### Finding a crystal with a given bulk modulus among crystals of space group P6_3/mmc

This section identifies which of 12 crystals of space group P6_3/mmc has a bulk modulus of 190.59 GPa, within 10.00 GPa. We calculated candidates one by one with PBEsol in the unnamed code. The table below lists the volume per atom of each candidate from earlier calculations.

```
candidate,volume per atom (Å³)
Al2GeC,13.102
TiAlMo2C2,11.879
Ti2AlN,12.868
Mn3Si,10.925
Ti3SiC2,11.744
ZrInNi2,15.597
Sr3BPO3,18.633
CaCd2,24.113
TaMoN2,10.229
TaB2,9.631
TiMoN2,9.619
MoB2,9.009
```

We guided the choice by a trend seen in earlier results for crystals of space group P6_3/mmc. Those with a larger volume per atom mostly show a lower bulk modulus.

The first calculation, for CaCd2, gives 48.35 GPa.

The value is too low. The next candidate, Sr3BPO3, has a smaller volume per atom of 18.633 Å³ and gives 60.01 GPa.

The result falls short of the target. Al2GeC, with its smaller volume per atom of 13.102 Å³, gives 125.40 GPa.

To raise the result, we chose Mn3Si, whose volume per atom is smaller (10.925 Å³). This gives 195.95 GPa.

This is the crystal that was sought.